Search over biaxial strain in the (100) plane for a chosen density of ZrSnSe4 (P2/m)

For ZrSnSe4 (P2/m), the biaxial strain in the (100) plane is sought at which the density comes to 5.606 g/cm³ (within 0.020 g/cm³). Calculations with PBE+D3(BJ) in VASP 6.6.1 were used for this. The available settings are limited to -3, -1.5, 0, +1.5 and +3 %.

The initial run was done at 0 % and yields 5.776 g/cm³. The value so far is too high. Since stretching a crystal usually lowers its density, the next run uses +1.5 %, which gives 5.686 g/cm³. The linear estimate based on the last two points is about +2.8 %. Since +3 % is the nearest setting that can be used, it was run next and yields 5.600 g/cm³. The target of 5.606 g/cm³ is thus met within tolerance, and the search stops here.